This search aims to find the biaxial strain in the (001) plane at which TaAgO3 (cubic perovskite) attains a mean nearest-neighbour distance of 2.1008 Å, to within 0.0030 Å, using PBEsol calculations in VASP. Only the settings -3, -2, -1 and 0 % were available for the calculations, and any answer must be drawn from them.

We begin at 0 %, which yields 2.1412 Å. The value so far was too high. Because stretching a crystal usually moves its atoms apart, the next run used -2 %, which gave 2.1102 Å. Following a linear estimate of about -2.6 % from the last two runs, we take the closest available setting, -3 %, which gives 2.0950 Å. Although the results for the adjacent settings -3 % and -2 % enclose the target of 2.1008 Å, both lie outside the tolerance, so the search found no suitable setting. The closest is -3 %, with 2.0950 Å, and a straight-line estimate puts the crossing at about -2.6 %.